# A screen of films that contain oxygen for a given ionisation energy

The question here is which of the 9 films that contain oxygen comes to an ionisation energy of 6.64 eV, to within 0.10 eV. Calculations are done one candidate at a time, with r2SCAN in the unnamed code. For each candidate, the mean nearest-neighbour distance is already known from earlier calculations and is given here.

| candidate | crystal structure | film | mean nearest-neighbour distance (Å) |
|---|---|---|---|
| Al2O3(11-20) | R-3 | 9.6 Å | 1.8043 |
| Ba3ZnN2O(110) | P4/mmm | 14.4 Å | 2.2689 |
| MgZn3O4(11-20) | R3m | 4.8 Å | 1.8836 |
| SrCoGe2O6(001) | C2/c | 10.5 Å | 1.8409 |
| K2SeBr2O5(11-20) | – | 12 Å, Se at the surface | 1.9569 |
| InBiO3(11-20) | R3c | 8.8 Å | 2.1129 |
| InCuO2(11-20) | P3m1 | 5.2 Å | 1.9734 |
| Gd2O3(11-20) | – | 7 Å, Gd at the surface | 2.2027 |
| MgSiO3(001) | C2/m | 5.6 Å | 1.6808 |

Earlier work on films that contain oxygen suggests that their mean nearest-neighbour distances and ionisation energies mostly move in opposite directions, a larger mean nearest-neighbour distance going with a lower ionisation energy. That guided the selection here.

Starting with SrCoGe2O6(001), the calculated ionisation energy is 4.62 eV. As the result falls short of the target, the next candidate has a smaller mean nearest-neighbour distance. MgSiO3(001) (1.6808 Å) yields 6.66 eV. The result lies within the tolerance, which makes this the crystal being looked for.